This report tracks a search among 11 crystals that contain tin for a shear modulus of 94 GPa within 3 GPa, using SevenNet-l3i5 in SevenNet, one candidate per run. For each candidate, the formation energy from earlier calculations is listed below.

```
candidate    structure  formation energy (eV/atom)
CoCu3Sn4         P-3m1                      -0.015
ZnSnO3            C2/m                      -1.506
Ba2SrSn3O9       P-3m1                      -2.179
Al2SnPbO6        P-3m1                      -1.936
GeSnO4         P-42_1m                      -1.589
Hf2SiSnO8         Imm2                      -2.719
MgAl4SnO8         C2/m                      -2.404
CoNiAu2Sn4        C2/m                      -0.186
Ba3ZrSnPbO9       Amm2                      -2.374
PtSi5SnC5         P3m1                       0.009
HfSi2SnO8          P-1                      -2.484
```

Earlier results for crystals that contain tin show that those with a higher formation energy mostly have a lower shear modulus. This guides the choice. Starting with Ba2SrSn3O9, we obtain a shear modulus of 89 GPa. The value falls short, so we choose a lower formation energy. Ba3ZrSnPbO9, with -2.374 eV/atom, gives 78 GPa. Contrary to the rule of thumb, Ba3ZrSnPbO9 moved the result away from the target. Formation energy alone does not decide it, and we go on. Since the value is too low, we pick Hf2SiSnO8, whose formation energy is lower at -2.719 eV/atom. The result is 93 GPa. The target of 94 GPa is met, and the search ends with this crystal.